Among 10 films with (100) faces, one with a minimum direct gap of 3.8 eV, within 0.1 eV, is sought. Candidates are calculated one at a time with r2SCAN in the unnamed plane-wave code.

Known values of mean nearest-neighbour distance from earlier calculations:

| candidate | crystal structure | film | mean nearest-neighbour distance (Å) |
|---|---|---|---|
| YSc4N5(100) | C2/m | 18.8 Å | 2.168 |
| Al4GaP5(100) | Imm2 | 7.8 Å | 2.329 |
| Zn4TeSe2S(100) | I-42m | 8.5 Å | 2.333 |
| Sn2Te5(100) | C2/m | 17.5 Å | 2.868 |
| BaLi2GeS4(100) | I-42m | 6.7 Å | 2.376 |
| HfO2(100) | P4_2/nmc | 8.8 Å | 2.050 |
| CdSO4(100) | Pmn2_1 | 9.8 Å | 1.603 |
| Sr2TiO4(100) | I4/mmm | 9.7 Å | 2.093 |
| ZnCd2S3(100) | C2 | 18.0 Å | 2.397 |
| MgSn2Pb2Se5(100) | Imm2 | 8.3 Å | 2.718 |

For films with (100) faces, earlier results link a larger mean nearest-neighbour distance to lower values of minimum direct gap in most cases, which guides the choice of candidate.

First comes Sn2Te5(100), which gives 0.9 eV.

The value is too low, so HfO2(100) is tried next for its smaller mean nearest-neighbour distance of 2.050 Å. It gives 3.8 eV.

This is the crystal that was looked for, and the search ends.